Finding a crystal with a target density among crystals that contain carbon

Using PBEsol in the unnamed code, we compute the density of 10 crystals that contain carbon one by one until a candidate reaches 4.25 g/cm³ within 0.20 g/cm³. The following table gives the known mean atomic mass of each candidate.

```
candidate	structure	mean atomic mass (u)
Zr2NbCN2	Pm	52.56
Nb4Ru2CN	P-3m1	74.97
Zr4Ta3VC4N4	P3m1	66.42
Ta2NbCN2	P3m1	82.47
Si2Ge3C7	Cm	29.84
TaMoC2	R3m	75.23
FeNi2C	Cc	46.31
K2PtC2	P-3m1	59.46
YScCO	P6_3mc	40.47
Zr8C3N5	Cm	52.24
```

Among crystals that contain carbon, earlier results indicate that the mean atomic mass and the density mostly rise together, with a higher mean atomic mass pointing to a higher density. This guides the search. FeNi2C comes first, with a calculated density of 8.02 g/cm³. Since the result is too high, the next candidate has a lower mean atomic mass. Si2Ge3C7 (29.84 u) gives 4.31 g/cm³. This crystal is therefore the one we look for, and the search ends.